Finding the biaxial strain in its plane that gives CdI2 (single layer) a chosen mean nearest-neighbour distance

The aim is to find the biaxial strain in its plane that brings the mean nearest-neighbour distance of CdI2 (single layer) to 2.9880 Å, to within 0.0030 Å. Each run is a calculation with PBEsol in VASP 6.6.1. Calculations are available only at -3, -1.5, 0, +1.5 and +3 %.

A first run at 0 % yields 2.9754 Å.

So far the value is too low. It is known that stretching a crystal usually moves its atoms apart, and this points to +3 % as the next setting. The calculation there gives 3.0041 Å.

By a linear estimate from the last two runs, the target lies at about +1.3 %. The closest setting that can be used is +1.5 %, and it gives 2.9893 Å.

This meets the target of 2.9880 Å within the tolerance, which ends the search.